The volume per atom of CrB (Cmcm) is to reach 8.133 Å³ within 0.009 Å³. The strain along [010] under uniaxial stress needed is found by calculations with r2SCAN+rVV10 in VASP. Only the settings -2, -1, 0, +1 and +2 % are available for runs.

Run 1 at 0 %: 8.197 Å³.
It is known that stretching a crystal usually gives it more volume. With the value too high, this favours −1 %, which gives 8.153 Å³.
Still short of the target after a step the right way. At −2 %, further on, the result is 8.109 Å³.
The target 8.133 Å³ lies between the results for −2 % and −1 %, yet both miss the tolerance. The nearest is −1 %, at 8.153 Å³. Interpolating linearly gives roughly −1.5 %.